Question: at which biaxial strain in the (111) plane does the density of In2Au (antifluorite) reach 10.024 g/cm³, within 0.020 g/cm³? The answer is obtained from PBEsol calculations in the unnamed plane-wave code. Calculations are available only at 0, +1, +2 and +3 %.

Starting at 0 %, the value obtained is 10.110 g/cm³.

The result is too high. The next setting, +2 %, was taken on the side indicated by the fact that stretching a crystal usually lowers its density. It gave 9.886 g/cm³.

By a linear estimate from the two latest runs, the target lies at about +0.8 %. The run is made at +1 %, the nearest possible setting, and gives 10.015 g/cm³.

This satisfies the tolerance for the target value 10.024 g/cm³, and the search ends after three runs.